### Tuning the volume per atom of Sc2AlInN4 (P-4m2) by biaxial strain in the (001) plane

For Sc2AlInN4 (P-4m2), the volume per atom depends on the biaxial strain in the (001) plane. This search finds the biaxial strain in the (001) plane that gives a volume per atom of 13.494 Å³, within 0.009 Å³. The calculations are done with PBEsol in VASP 6.6.1. Runs are possible only at the following settings: -0.75, 0, +0.75 and +1.5 %.

A first calculation is made at +1.5 %. It returns 13.562 Å³. The value so far is too high. Since stretching a crystal usually gives it more volume, the next setting is taken from the side this points to. That setting is 0 %. It gives 13.519 Å³. Fitting a straight line to the last two runs gives an estimate of −0.87 %. The run is made at −0.75 %, the nearest available setting. The result is 13.475 Å³. The results for the neighbouring settings −0.75 % and 0 % enclose the target of 13.494 Å³. Both lie outside the tolerance. The workflow reports −0.75 % as the closest, with 13.475 Å³. A straight line through the two results crosses the target at about −0.43 %.

All runs from this workflow are collected in the following table. They appear in the order of execution.

| strain (%) | volume per atom (Å³) |
|---|---|
| 1.5 | 13.562 |
| 0 | 13.519 |
| −0.75 | 13.475 |